The question is at what strain along [001] under uniaxial stress the uniaxial stress of NaH (rock salt) equals 0.89 GPa, give or take 0.10 GPa. Each run is a PET-OMat-S calculation in UPET. Only a fixed set of settings can be run here: -2.4, -1.2, +1.2 and +2.4 %.

The first run, at −1.2 %, gives −0.49 GPa. The value so far is too low. Since more stretching needs more tensile stress, the next setting to try is +1.2 %. It gives 0.46 GPa. The linear estimate from the last two runs is about +2.3 %. The closest available setting is +2.4 %, and it gives 0.90 GPa. Close enough to the target of 0.89 GPa. The search ends after three runs.

The table below lists every run so far, earliest first.

| strain (%) | uniaxial stress (GPa) |
|---|---|
| −1.2 | −0.49 |
| 1.2 | 0.46 |
| 2.4 | 0.90 |